Films with (010) faces screened for density of states near the Fermi level

The search looks among 8 films with (010) faces for one with a density of states near the Fermi level of 0.448 states/eV per atom ± 0.020 states/eV per atom. Candidates are calculated one by one with PBE+D3(BJ) in CP2K.

The candidates and their mean nearest-neighbour distances, as obtained in earlier calculations, are as follows.

| candidate | crystal structure | film | mean nearest-neighbour distance (Å) |
|---|---|---|---|
| Al3Ag(010) | C2/m | 4.4 Å | 2.743 |
| Te(010) | Pm-3m | 11.4 Å | 3.122 |
| Ba2SiGe(010) | – | 8 Å, Si at the surface | 2.959 |
| CuSn4(010) | Ccce | 12.1 Å | 2.756 |
| Ba6SiGe3As2(010) | – | 8 Å, As at the surface | 2.988 |
| SiGeC(010) | Imm2 | 6.8 Å | 2.006 |
| Ba6SiGe3Sb2(010) | – | 8 Å, Sb at the surface | 3.028 |
| Ba6SiGe3Pb2(010) | – | 8 Å, Pb at the surface | 3.036 |

Earlier results for films with (010) faces show that those with a larger mean nearest-neighbour distance mostly have a higher density of states near the Fermi level. This guides the choice of candidates. For Ba6SiGe3As2(010), the first candidate, the density of states near the Fermi level comes out at 0.817 states/eV per atom. The result exceeds the target. Moving to a smaller mean nearest-neighbour distance, we take Al3Ag(010) (2.743 Å), which gives 0.332 states/eV per atom. The last two results, on a straight line, place the target near a mean nearest-neighbour distance of 2.802 Å. We take CuSn4(010), the closest of the rest at 2.756 Å, and obtain 0.436 states/eV per atom. This crystal fits the requirement within the tolerance, which completes the search after three runs.